Among 16 crystals that contain aluminium, we look for one with a formation energy within 0.1000 eV/atom of -0.9185 eV/atom. Calculations with PBEsol in VASP are run for one candidate at a time. The mean nearest-neighbour distance of the candidates, from earlier calculations, is as follows.

```
candidate	mean nearest-neighbour distance (Å)
Al2Ga2AsP3 (R3m)	2.3707
Y2Sc4AlN7 (I4mm)	2.1572
YScAl2In2N6 (P3m1)	2.2035
Al2In2AsP3 (Pm)	2.4400
Al4AgAu (Cccm)	2.6563
Al8SbAs7 (Pm)	2.4695
Al2Ni2Cu3Ag (Pmm2)	2.5298
TiAl8Ni3 (C222)	2.4871
Sc3AlN4 (Cmmm)	2.1676
Y2Al5InN8 (R-3m)	2.1390
TiAlPtRu (P4mm)	2.6253
AlInBi2 (P3m1)	2.7935
Sr2NbAlO6 (P4/mmm)	2.0781
TiAl3N4 (Pm)	1.9017
Al3NO3 (R-3m)	1.8539
Al2NiCu (P4/mmm)	2.4975
```

For crystals that contain aluminium, earlier results show that mean nearest-neighbour distance and formation energy mostly rise together: a larger mean nearest-neighbour distance usually means a higher formation energy. The choice follows from this.

The first candidate is Al2NiCu, with a formation energy of -0.4651 eV/atom.

This is too high, so the next candidate should have a smaller mean nearest-neighbour distance: Al2Ga2AsP3, with 2.3707 Å. It gives -0.4559 eV/atom.

For Al2Ga2AsP3, the value went the wrong way, contrary to the rule of thumb. The mean nearest-neighbour distance clearly does not decide everything, and we go on. To bring the value down, we pick a crystal whose mean nearest-neighbour distance is smaller: YScAl2In2N6, at 2.2035 Å. The result is -0.9337 eV/atom.

This crystal meets the target of -0.9185 eV/atom within the tolerance, so it is the one we wanted.